I looked for the share of As replaced by N at which the density of In4SbAs3 (Pmm2) comes to 6.63 g/cm³, within 0.06 g/cm³, using PBE in GPAW. The available settings for runs are 0, 33.3, 66.7 and 100 %, and no others.

Run one, at 0 %: 5.38 g/cm³. With the first run at the limit of the range giving a value that was too low, every remaining setting lies on one side of it. Next in line was 66.7 %, which gave 6.12 g/cm³. The value moved toward the target but did not reach it. At 100 %, further along, it is 6.60 g/cm³. This lies within the tolerance of the target, which ends the search.